Among 9 crystals of four elements, the crystal with a band gap of 1.7 eV, within 0.1 eV, was searched for by calculating candidates individually with r2SCAN in GPAW. Prior calculations have established the formation energy of all the candidates, and we summarise them as follows.

<table>
<tr><th>candidate</th><th>structure</th><th>formation energy (eV/atom)</th></tr>
<tr><td>NiIrSiGe</td><td>Pmm2</td><td>−0.3209</td></tr>
<tr><td>Ga3CuAs2Se2</td><td>P-4m2</td><td>−0.5078</td></tr>
<tr><td>Ti2Ag2SiGe</td><td>Pmn2_1</td><td>−0.2461</td></tr>
<tr><td>Si4GeSnC4</td><td>P3m1</td><td>0.2292</td></tr>
<tr><td>AgSbTeSe</td><td>I-4m2</td><td>−0.0759</td></tr>
<tr><td>CsRbPt3S4</td><td>Cmcm</td><td>−0.8943</td></tr>
<tr><td>Al4Sb2AsP</td><td>Pm</td><td>−0.4185</td></tr>
<tr><td>Na4Mg4SbP3</td><td>Cm</td><td>−0.5531</td></tr>
<tr><td>Sn4Pb2Se5S</td><td>Cm</td><td>−0.4926</td></tr>
</table>

For crystals of four elements, previous calculations indicate that those with a higher formation energy mostly have a smaller band gap, and the next candidate was chosen on this basis.

We began with Ga3CuAs2Se2, for which the band gap was calculated to be 0.3 eV. The result lies below the target. The next candidate, CsRbPt3S4, has a lower formation energy (−0.8943 eV/atom) and gave 1.7 eV. As the value lies within the tolerance, this is the crystal sought, found after two runs.